The question for this entry: at which biaxial strain in the (0001) plane does the strain normal to the plane of CdGeP2 (R3m) reach −1.56 %, within 0.20 %? We answer it with PET-OMat-S calculations in UPET 0.3.1. Runs are possible only at -3, -1.5, +1.5 and +3 %.

The first run, at −3 %, gives 1.89 %. The value so far is too high. Since a crystal that is stretched in a plane usually gets thinner across it, the next setting to try is −1.5 %, which gives 0.88 %. The linear estimate from the two latest results is about +2.1 %. At +1.5 %, the nearest available setting, the result is −0.77 %. Drawing a straight line through the last two points puts the target near +2.9 %. So we go to +3 %, which gives −1.55 %. −1.55 % at +3 % meets the target of −1.56 %, so we stop here after four runs.